Search across 15 films that contain oxygen. Target electron affinity: 6.244 eV ± 0.100 eV. Each candidate is run with HSE06@PBE in GPAW. The crystal structures used here had been relaxed with r2SCAN. For each candidate, band gap is already known from earlier calculations:

| candidate | crystal structure | film | band gap (eV) |
|---|---|---|---|
| MgTaNbO6(100) | P-42_1m | 4.7 Å | 5.05 |
| YAsO4(001) | I4_1/a | 11.1 Å | 5.82 |
| HfSiO4(010) | Cmmm | 13.1 Å | 3.58 |
| Au2O3(010) | Fdd2 | 9.6 Å | 1.24 |
| HfGeO4(010) | Cmmm | 13.3 Å | 3.22 |
| ZnO(110) | zinc blende | 8.0 Å | 2.88 |
| NaSbO3(100) | Pnma | 5.5 Å | 2.97 |
| HfSnO4(100) | Cmmm | 6.8 Å | 3.45 |
| MgHfIn2O6(11-20) | P-3m1 | 3.5 Å | 3.59 |
| Al2Ga2GeO8(001) | C2/m | 22.9 Å | 3.37 |
| NaReO4(101) | I4_1/a | 9.8 Å | 5.43 |
| Al2O3(100) | C2/m | 5.7 Å | 6.17 |
| Ta2O5(010) | Cmmm | 13.1 Å | 2.84 |
| ZrSO(100) | P4/nmm | 3.6 Å | 3.30 |
| SiGeO4(001) | P2/c | 9.3 Å | 5.35 |

Guide for the selection: in earlier results for films that contain oxygen, band gaps and electron affinities mostly move in opposite directions.

Run 1, ZnO(110): 4.512 eV.

This lies below the target. A crystal with a smaller band gap is tried next: Au2O3(010), at 1.24 eV. The result is 6.244 eV.

The result is close enough to 6.244 eV, so this crystal is the one. Search finished.